The change in volume per atom of Al2GaSb2As (Imm2) depends on the pressure, and the task is to find the setting at which it equals −3.888 % within 0.500 %. All calculations use PET-OMat-S in UPET. The calculations are possible at the settings 1.5, 3, 4.5 and 6 GPa and at no others.

The first calculation, at 1.5 GPa, gives −2.718 %. The search began at one of the two extreme settings, and the value obtained there was too high. This leaves only the settings on a single side as options, and 4.5 GPa was run next. It gave −7.146 %. The runs at 1.5 GPa and 4.5 GPa fall on either side of the target, and so 3 GPa, lying between them, is chosen next. It yields −5.068 %. Between the neighbouring settings 1.5 GPa and 3 GPa, the result passes through the target of −3.888 %, but neither setting itself lies within the tolerance. A straight line between their results suggests the target would be reached at about 2.2 GPa. The closest actual result is that of 1.5 GPa, namely −2.718 %.

The following table gathers the runs described above and gives them in the order in which they were done.

```
pressure (GPa)  change in volume (%)
1.5                           −2.718
4.5                           −7.146
3                             −5.068
```